In this example we had 12 crystals that contain aluminium and wanted to find one with an effective electron mass of 0.258 mₑ, within 0.010 mₑ. We calculated the effective electron mass with r2SCAN in GPAW, one candidate at a time. All structures had been relaxed with PBEsol before we ran the calculations described here. Before starting, we collected the band gap of every candidate from earlier calculations, as shown in the following table.

\begin{tabular}{lrr}
\hline
candidate & structure & band gap (eV) \\
\hline
Li3AlGaInO6 & Cm & 4.05 \\
Cs2NaAlCl6 & Fm-3m & 4.94 \\
Al2GaBN4 & Pm & 4.32 \\
Na2LiAlH6 & Fm-3m & 3.33 \\
Al2AsP & R3m & 1.72 \\
Al3InAs2P2 & Fmm2 & 1.60 \\
AlGaIn2S6 & P-6m2 & 0.83 \\
Al4As3P & Amm2 & 1.65 \\
AlGa7Sb3As5 & Pm & 0.59 \\
LuAl2GaO6 & R3 & 4.68 \\
Al2InP3 & I-4m2 & 1.89 \\
LuAlGa2O6 & R3 & 3.88 \\
\hline
\end{tabular}

Our choice was guided by earlier results for crystals that contain aluminium. In those, a larger band gap had mostly come with a larger effective electron mass.

We began with AlGaIn2S6 and obtained an effective electron mass of 0.158 mₑ. We were below the target. Following the rule of thumb, we tried Al2InP3, whose band gap of 1.89 eV is larger. The result was 0.331 mₑ. Using a linear estimate from the last two results, we expected the target at a band gap of about 1.44 eV. Among the remaining candidates, Al3InAs2P2 was nearest, at 1.60 eV. It gave 0.319 mₑ. After three runs, the search ended without finding the crystal. The results, together with the rule we followed, put its band gap between 0.83 eV and 1.60 eV. None of the remaining candidates lay in that window. The nearest value we obtained was 0.319 mₑ, for Al3InAs2P2.